Search for the biaxial strain in the (110) plane that brings the mean nearest-neighbour distance of Ti2N (rutile) to 2.0444 Å, within 0.0020 Å. The values are calculated with MACE-MPA-0 in MACE. The set of possible settings is fixed. It consists of -3, -2, -1 and 0 %.

The first run is at 0 %. It gives 2.0717 Å. Because stretching a crystal usually moves its atoms apart and the current value is too high, the next setting to try is −1 %. This yields 2.0591 Å. By a linear estimate the target lies near −2.2 %. The nearest setting available is −2 %. Result: 2.0446 Å. The result is close enough to the target 2.0444 Å. No further run is needed.